**Ce3ZrO8 (C2/m): mean nearest-neighbour distance against pressure**

The task is to find the pressure for which the mean nearest-neighbour distance of Ce3ZrO8 (C2/m) equals 2.2247 Å, allowing 0.0030 Å. Runs are done with PBEsol in the unnamed plane-wave code. We are restricted to 0, 5, 10 and 20 GPa. Any other setting cannot be run.

Run 1, at 0 GPa, gives 2.2530 Å. 5 GPa next, because the value is too high and pressure usually brings the atoms closer together. Result: 2.2377 Å.

Drawing a straight line through the last two points puts the target near 9.2 GPa. The closest setting on offer is 10 GPa. Result: 2.2236 Å. This is close enough to 2.2247 Å, so the search ends here, after three runs.